The biaxial strain in the (100) plane at which the mean nearest-neighbour distance of TaWC2 (P4/mmm) equals 2.203 Å, to within 0.001 Å, is found by calculations in the chgnet package with CHGNet 0.3.0. Admissible settings: 0, +1.2, +2.4 and +3.6 %. No intermediate values can be computed.

The search begins at 0 %, where the value is 2.217 Å. The first run, made at the end of the available range, gave too high a value. This leaves the settings on one side only. Of these, +1.2 % is next, and it yields 2.212 Å. Fitting a straight line to the last two runs gives roughly +3.4 %. The closest setting is +3.6 %, where the value is 2.203 Å. This meets the target 2.203 Å within the tolerance. The search ends, having taken three runs.